# Screening of crystals that contain hafnium by effective hole mass

Target: effective hole mass of 0.343 mₑ, within 0.060 mₑ, among 11 crystals that contain hafnium. Method PBEsol, program GPAW 26.7.0, one candidate per run. Prior to these calculations, all structures had been relaxed with PBE.

From earlier calculations, the band gap is available for every candidate. These values are tabulated below.

```
candidate      structure  band gap (eV)
HfAg4S4            I-42m            0.9
HfTiPb2O6            R3m            2.6
HfSiGe2N4O2           P1            2.8
Hf4SiGeSn2O16       Pmmm            1.8
HfSiC2            P6_3mc            1.0
Zr2HfTiS8          P-4m2            0.3
HfTiO4            P2_1/m            3.1
HfGeSn2O8           Immm            1.2
ZrHfGeO6            P3m1            1.9
HfTiS4                Pc            0.5
ZrHfTiO6            P3m1            1.8
```

The selection was guided by earlier results for crystals that contain hafnium, according to which those with a larger band gap mostly have a larger effective hole mass.

1. Starting with ZrHfTiO6, an effective hole mass of 0.703 mₑ is obtained.
2. Above target, hence a candidate with a smaller band gap: HfGeSn2O8 (band gap 1.2 eV) gives 1.630 mₑ.
3. HfGeSn2O8 does not follow the rule of thumb: its result moved away from the target. Factors besides the band gap matter. Search continued. Since the result is too high, Zr2HfTiS8 follows, its band gap being smaller at 0.3 eV. It gives 0.273 mₑ.
4. A straight line through the last two results puts the target at a band gap of about 0.3 eV. Of those left, HfTiS4 comes nearest (0.5 eV) and gives 0.352 mₑ.

This result meets the target of 0.343 mₑ, so the crystal sought has been found, after four runs.